**Search among crystals that contain tellurium for a target minimum direct gap**

Which of 16 crystals that contain tellurium has a minimum direct gap of 1.085 eV, within 0.080 eV? The search answers this by calculating one candidate at a time with PBEsol in CP2K 2026.2. The crystal structures had been relaxed with PBE before these calculations.

The table below lists the known mean atomic mass of each candidate.

\begin{tabular}{lr}
\hline
candidate & mean atomic mass (u) \\
\hline
Zn8Te3Se3S2 (Pm) & 75.4 \\
WMoTeO9 (P3m1) & 45.9 \\
Ca2ZrTeO6 (C2/m) & 39.5 \\
Cd5Te4Se (R3m) & 115.1 \\
GeSnTe2 (R-3m) & 111.6 \\
InAsTeS2 (Imm2) & 76.3 \\
Zn2HgPbTe4 (Cm) & 131.1 \\
Mo2TeSO12 (I4mm) & 34.0 \\
Ca2TiTeO6 (C2/m) & 35.2 \\
TeSe (C2) & 103.3 \\
InSbTeS2 (Imm2) & 85.7 \\
Ba2MgTeO6 (Fm-3m) & 52.3 \\
ZnCd3Te2Se2 (Cmm2) & 102.0 \\
WMo2TeO12 (I4mm) & 43.5 \\
ZnTeO4 (P2/c) & 42.8 \\
MgPb2TeO6 (Fm-3m) & 66.2 \\
\hline
\end{tabular}

For crystals that contain tellurium, earlier results link mean atomic mass and minimum direct gap. A higher value of one mostly comes with a lower value of the other. The choice of candidates follows this.

A first calculation for InSbTeS2 yields a minimum direct gap of 0.159 eV. The result is too low. So the search turns to a lower mean atomic mass. The choice is ZnTeO4, at 42.8 u. Its result is 0.701 eV. This result is too low. A crystal with a lower mean atomic mass is therefore next. This is Mo2TeSO12, with a mean atomic mass of 34.0 u. It gives 1.124 eV. The result matches the target of 1.085 eV within the tolerance. The search ends with this crystal.